# Search among point defects in crystals that contain tantalum for a given change in volume per atom

This entry seeks a crystal with a change in volume per atom of 3.6 %, within 0.2 %, among 10 point defects in crystals that contain tantalum. Each candidate is calculated in turn with PBE+D3(BJ), using the unnamed plane-wave code. The table below lists the distance to the site's neighbours for each candidate, taken from earlier calculations.

```
candidate  crystal structure                      defect  mean distance to neighbours (Å)
TaSnSe4                P-3m1                      25% As                           2.6027
TaSeS                   P3m1   P-doped, cell of 36 atoms                           2.4684
Ta2WMoS8                  Cm  Cl-doped, cell of 24 atoms                           2.5001
TaNbTe2S2              P-6m2                      25% Br                           2.6416
HfTaSe3S                  Cm                      25% Sb                           2.8578
Ta2NiS5                 Cmcm                    12.5% La                           2.8606
TaSe2               P6_3/mmc  Bi-doped, cell of 24 atoms                           2.8149
TaMo3S8                P-6m2  Re-doped, cell of 36 atoms                           2.3885
TaWSeS3                 P3m1                      25% Nb                           2.5120
Ta3NbSeS7               P3m1   I-doped, cell of 48 atoms                           2.8207
```

Among point defects in crystals that contain tantalum, a larger distance to the site's neighbours has mostly gone with a larger change in volume per atom in earlier results, and the choice is guided by this.

The search begins with Re-doped TaMo3S8, which gives −0.8 %.

The result falls short of the target. The next candidate is therefore I-doped Ta3NbSeS7, whose distance to the site's neighbours is larger at 2.8207 Å, and it yields 1.7 %.

With the result below the target, Ta2NiS5 with 12.5% La follows, having a distance to the site's neighbours of 2.8606 Å, which is larger. Its result is 3.5 %.

As the value meets the target of 3.6 % within the tolerance, the search ends with this crystal.